## Picking one of the crystals of space group Pmmm by its transverse speed of sound

Here the question was which of 13 crystals of space group Pmmm reaches a transverse speed of sound of 5.07 km/s, to within 0.10 km/s. The candidates were done one after another with PET-OMat-S in UPET. The mean atomic mass of every candidate was known beforehand. Here it is:

```
candidate   mean atomic mass (u)
TiTaAl2                    70.70
HfV3O8                     38.28
FeNiPt2                   126.17
TaIrO4                     72.86
Mn2Al4NiAg                 48.05
Zr5HfN6                    59.89
VNi4Mo                     63.61
Ta2AlIr                   145.28
HfSi2GeO8                  36.27
Sc3AlN4                    27.23
Ti2TaRuO8                  42.15
CoNiW2                    121.33
Cr3FeC4                    32.48
```

Earlier results for crystals of space group Pmmm show that those with a higher mean atomic mass mostly have a lower transverse speed of sound. That gives a sensible way to choose which candidate to try. Starting with HfSi2GeO8, the calculated transverse speed of sound is 4.50 km/s. That is too low, so the next candidate should have a lower mean atomic mass: Sc3AlN4, with a mean atomic mass of 27.23 u. It gives 5.98 km/s. A linear estimate from the last two runs gives a mean atomic mass of roughly 32.79 u. The nearest crystal still available is Cr3FeC4 (32.48 u), with a result of 5.10 km/s. That is close enough to 5.07 km/s, so the search stops with this crystal.